# Finding the pressure at which CdSe (wurtzite) reaches the wanted volume per atom

You want to know what pressure brings the volume per atom of CdSe (wurtzite) to 25.940 Å³, give or take 0.100 Å³. I find out with PBEsol+D3 in SIESTA 5.4.2. I can run the calculations at 0, 2, 4, 6 and 8 GPa and at no other settings.

The first run, at 8 GPa, gives 24.826 Å³. So far the value comes out too low. I choose 4 GPa next because pressure lowers the volume per atom, and it gives 25.992 Å³. It falls within the tolerance, which ends the search after two runs.